For SiC (R3m), runs with PET-OMat-S in UPET 0.3.1 search for the biaxial strain in the (0001) plane that brings the density to 3.043 g/cm³, within 0.020 g/cm³. At settings other than 0, +1.5, +3 and +4.5 %, no runs can be done.

At 0 %, the first run gives 3.175 g/cm³.

So far the result is too high. Because stretching a crystal usually lowers its density, the search turns to +1.5 %. The run there gives 3.090 g/cm³.

Following a straight line through the last two runs leads to about +2.3 %. At +3 %, nearest to that, the result is 3.007 g/cm³.

Neither +1.5 % nor +3 % hits the target of 3.043 g/cm³ within the tolerance, although the two neighbouring settings bracket it. With 3.007 g/cm³, +3 % comes closest. On a straight line between their results, the target falls at about +2.3 %.